**Biaxial strain in the (110) plane needed for a given in-plane stress in LiMg14SbO16 (P4/mmm)**

For LiMg14SbO16 (P4/mmm), the aim is to locate the biaxial strain in the (110) plane at which the in-plane stress equals -2.636 GPa within 0.500 GPa. The runs below were done with PBEsol in VASP. Calculations for this entry are available only at -1.5, -0.75, +0.75 and +1.5 %.

At +0.75 %, the starting point, the calculation yields 2.501 GPa. The value so far is too high, and since more stretching needs more tensile stress, the next setting to try is -1.5 %, which gives -5.370 GPa. A straight line through the last two runs reaches the target at about -0.72 %. The nearest available setting is -0.75 %, which gives -2.623 GPa. The result lies within the allowed deviation from the target, so the search ends after three runs.